Among 10 crystals of space group P6_3/mmc, a crystal with a minimum direct gap of 0.8 eV (tolerance 0.1 eV) is sought. Candidates are calculated one after the other with LDA (VWN) using FLEUR. The calculations were performed on structures previously relaxed at the r2SCAN level.

The candidates are listed below together with their known mean atomic mass.

```
candidate  mean atomic mass (u)
LiTaO2                     55.0
Ba3SbN                    109.6
NaTaO2                     59.0
AlCuO2                     30.6
AlCuS2                     38.7
LiO                        11.5
YTlS2                      89.4
KTaO2                      63.0
YCuO2                      46.1
YN                         51.5
```

For crystals of space group P6_3/mmc, a smaller minimum direct gap has mostly been found together with a higher mean atomic mass in earlier results, and candidates are chosen on this basis.

1. The search is begun with YCuO2, for which 2.7 eV is obtained.
2. Too high a value calls for a higher mean atomic mass, and Ba3SbN, with 109.6 u, is calculated next, yielding 0.8 eV.

The target, 0.8 eV, is met by this crystal, which is therefore the one sought.